Task: find which of 12 films that contain nitrogen has an electron affinity of 1.397 eV, within 0.100 eV. The electron affinity is calculated for one candidate at a time with PW91 in SIESTA. Relaxation of the structures had been done separately with PBEsol.

Table of band gaps for all candidates, taken from earlier calculations:

```
candidate       crystal structure                     film  band gap (eV)
Al5In2N7(110)                   –  11 Å, In at the surface          0.533
B2PN(11-20)                   R3m                    8.7 Å          0.236
Al5Ga2N7(110)                   –  11 Å, Ga at the surface          2.492
Si4SbN3O2(110)                  –   9 Å, Sb at the surface          0.680
MgGeN2(100)                Pna2_1                    5.5 Å          1.568
Y2ScGaN4(010)                  Cm                    6.5 Å          1.399
BN(10-10)                wurtzite                    6.6 Å          4.409
ScN(001)                rock salt                    4.5 Å          0.457
AlIn2N3(100)               Cmc2_1                   15.3 Å          0.971
AlN(110)                        –  11 Å, Al at the surface          2.631
GaInN2(010)                Pmc2_1                    5.8 Å          1.034
Ge3N4(0001)                P6_3/m                    4.6 Å          0.374
```

For films that contain nitrogen, earlier results link a larger band gap to a mostly smaller electron affinity. The next candidate is chosen on that basis.

Run 1: Y2ScGaN4(010), 1.540 eV.

This is too high, so a crystal with a larger band gap is next: MgGeN2(100), with 1.568 eV. It gives 3.164 eV.

Against the rule of thumb, the result for MgGeN2(100) increased the distance to the target. Band gap does not account for everything, so further candidates are calculated. Since the result is above target, AlN(110) is chosen for its larger band gap of 2.631 eV. It gives 2.949 eV.

Too high. Moving to a larger band gap, BN(10-10) (4.409 eV) is calculated and yields 1.391 eV.

That matches the target of 1.397 eV, so this crystal is the one sought. The search is complete after four runs.